## Finding a target formation energy among crystals that contain lutetium

Among 8 crystals that contain lutetium, we look for one with a formation energy of -0.9207 eV/atom, within 0.1000 eV/atom. We calculate candidates one by one with PBE in the unnamed plane-wave code. From earlier calculations, each candidate has the following mean nearest-neighbour distance:

```
candidate          mean nearest-neighbour distance (Å)
LuZrPt4 (C2/m)                                    2.83
LaLuAl2O6 (R32)                                   2.00
LuYSc2O6 (P4/mmm)                                 2.17
CsLuAg8Sb4 (C2/m)                                 2.90
SmLuIn2 (Heusler)                                 3.29
LuAlGa2O6 (R3)                                    1.95
LuZrAu4 (C2/m)                                    2.94
LuTaO4 (P2/c)                                     1.98
```

Earlier results on crystals that contain lutetium point to a trend: where the mean nearest-neighbour distance is larger, the formation energy is mostly higher. This trend guides the choice.

1. We start with LuAlGa2O6, whose formation energy comes out at -2.4645 eV/atom.
2. That is too low, so we turn to a crystal with a larger mean nearest-neighbour distance: LuZrPt4, with 2.83 Å. It gives -0.9372 eV/atom.

The result lies within the tolerance of the target, which makes this the crystal we seek.